Search over strain along [001] under uniaxial stress for a target uniaxial stress in MgZn3O4 (Pm)

Using PET-OMat-S in UPET 0.3.1, the strain along [001] under uniaxial stress is varied until the uniaxial stress of MgZn3O4 (Pm) lies within 0.2 GPa of 1.0 GPa. The available settings were limited to -1.5, -0.75, +0.75 and +1.5 %.

The first run, at +1.5 %, gives 1.9 GPa.

With the value too high, the choice of the next setting follows from the fact that more stretching needs more tensile stress. It is +0.75 %, with a result of 0.9 GPa.

Here the target of 1.0 GPa is met within the tolerance, after two runs in total.